For Na2S (Pnma), which thickness of a film with (001) faces brings the ionisation energy to 3.91 eV, within 0.01 eV? Each trial is a PBE+D4 calculation in CP2K. The geometries come from an earlier relaxation with PBEsol, not from the method used for the values. The available settings are 4.2, 8.3, 12.5 and 16.6 Å. There are no runs at any other setting.

We start at 8.3 Å. That gives 3.75 eV. 12.5 Å next, since the result is too low and a single run shows no direction. It gives 3.88 eV. That moved toward the target without reaching it. The next run, further on at 16.6 Å, gives 3.91 eV. That is within the tolerance, so the search stops here.

Written out in one place, the runs above in the order they were made:

```
thickness (Å)  ionisation energy (eV)
8.3                              3.75
12.5                             3.88
16.6                             3.91
```